Finding the pressure at which Au4NCl (I-4m2) reaches a target lattice parameter c

At which pressure does the lattice parameter c of Au4NCl (I-4m2) come to 4.375 Å, within 0.010 Å? This was determined from r2SCAN calculations in VASP. Only the settings 0, 4, 8 and 16 GPa are accessible in the present set of runs.

A first calculation at 0 GPa results in 4.438 Å. At this stage the result was too high. It is known that pressure usually shortens the lattice parameters, so 8 GPa was chosen next, giving 4.316 Å. Linear estimation from the last two results places the target near 4.1 GPa, so we ran 4 GPa, which yields 4.374 Å. The result agrees with the target of 4.375 Å within the tolerance, so the search stopped here.

Below, each run discussed in this section is listed in the sequence in which it was made.

| pressure (GPa) | c (Å) |
|---|---|
| 0 | 4.438 |
| 8 | 4.316 |
| 4 | 4.374 |